## Choice of a crystal among crystals that contain sodium by elastic constant C13

An elastic constant C13 of 17.11 GPa, within 0.80 GPa, is the target for a search among 8 crystals that contain sodium. The calculations use PBEsol in VASP 6.6.1, one candidate after another.

The following table lists the formation energy for every candidate, taken from earlier calculations.

```json
[
  {"candidate": "Na2InH4ClO4 (P4/nmm)", "formation energy (eV/atom)": -1.39},
  {"candidate": "BaNaVF6 (P312)", "formation energy (eV/atom)": -3.20},
  {"candidate": "Na2Be2SbAs (P-6m2)", "formation energy (eV/atom)": -0.23},
  {"candidate": "NaCdSb (P4/nmm)", "formation energy (eV/atom)": -0.30},
  {"candidate": "NaZnCuTe2 (P-4m2)", "formation energy (eV/atom)": -0.24},
  {"candidate": "Na2PtH4 (I4/mmm)", "formation energy (eV/atom)": -0.38},
  {"candidate": "NaS3N (R-3c)", "formation energy (eV/atom)": 0.02},
  {"candidate": "Na2BeSnSe4 (I-42m)", "formation energy (eV/atom)": -0.68}
]
```

For crystals that contain sodium, earlier results link a higher formation energy to a lower elastic constant C13 in most cases. The choice of the next candidate follows this trend.

The search starts with NaZnCuTe2, which gives 32.71 GPa. Since the value lies above the target, NaS3N is chosen next for its higher formation energy of 0.02 eV/atom. It yields 17.15 GPa. Its result meets the target of 17.11 GPa within the tolerance, and the search among the crystals ends.